How the biaxial strain in the (001) plane can be chosen to give Rb2GeSe3 (C2/m) a set effective electron mass

We now ask at which biaxial strain in the (001) plane the effective electron mass of Rb2GeSe3 (C2/m) reaches 1.013 mₑ, to within 0.005 mₑ, and we answer this with calculations using PBEsol in VASP 6.6.1. The only settings at which we can run the calculation are -1.5, 0, +1.5 and +3 %.

We begin at 0 %, where the calculation yields 0.936 mₑ. We are below the target and need a second point to see which way to go. At +3 % the calculation gives 1.015 mₑ.

Since this is within the tolerance of the target, the search ends at this point. If we interpolate between the runs, the value of exactly 1.013 mₑ corresponds to about +2.92 %.